The aim is a c-axis phonon-limited resistivity at 300 K of 43.26 μΩ cm (within 4.00 μΩ cm) among 12 crystals that contain zirconium. PBEsol calculations in the unnamed plane-wave code treat one candidate at a time.

Earlier calculations give the Drude plasma energy of each candidate, as listed below.

| candidate | Drude plasma energy (eV) |
|---|---|
| Zr2PdSb3 (P-4m2) | 3.75 |
| ZrHfCN (R3m) | 6.64 |
| Zr2Ta2CN (P3m1) | 2.85 |
| ScZrN2 (P4/mmm) | 6.68 |
| ZrTaN2 (P-6m2) | 4.50 |
| ZrHf2CN2 (P-3m1) | 7.31 |
| ZrTi2N3 (P-3m1) | 7.09 |
| ZrTaGe2 (P4/mmm) | 4.33 |
| ZrNi2Si2 (I4/mmm) | 5.25 |
| Zr2CN (R3m) | 3.95 |
| ZrNbC2 (R-3m) | 5.55 |
| Zr2C (CdI2 type) | 3.22 |

Within crystals that contain zirconium, previous results link a higher Drude plasma energy mostly to a lower c-axis phonon-limited resistivity at 300 K. The next candidate is chosen with this in mind. First in line is ZrHfCN, with a c-axis phonon-limited resistivity at 300 K of 11.08 μΩ cm. Next is ZrNi2Si2, whose Drude plasma energy of 5.25 eV is lower. Its result is 8.60 μΩ cm. This departure for ZrNi2Si2 shows that Drude plasma energy does not fully determine the outcome. We continue with the remaining candidates. A lower Drude plasma energy is needed, and ZrTaGe2 (4.33 eV) is calculated next, returning 40.15 μΩ cm. This identifies the crystal sought, which concludes the search.